Runs at different values of the pressure were performed with HSE06 in VASP in order to bring the minimum direct gap of Ta2Pb2O7 (Fd-3m) to 2.56 eV, within 0.01 eV. The structures used here were obtained from a previous relaxation with PBE. Runs can be carried out at 0, 3, 6 and 12 GPa and at no other settings.

The initial run is performed at 0 GPa and gives 2.62 eV. Since the value at the extreme setting used first was too high, the search was continued on the only remaining side, with 6 GPa. A value of 2.56 eV was obtained. The target value, 2.56 eV, is thus reached within the tolerance, and the search was stopped.